The aim is to find the strain along [0001] under uniaxial stress at which Ti3Al2W3C4 (P3m1) has a uniaxial stress of 5.41 GPa, within 0.50 GPa. Method: LDA in SIESTA. Calculations can be done at -1.6, -0.8, +0.8 and +1.6 % and at no other setting.

At -1.6 % the result is -5.22 GPa. +0.8 % comes next, because more stretching needs more tensile stress and the value so far is too low. It gives 2.57 GPa.

By a straight line through the last two points, the target lies at about +1.67 %. +1.6 % is the nearest setting and gives 5.15 GPa. That result is close enough to 5.41 GPa. The search stops after three runs.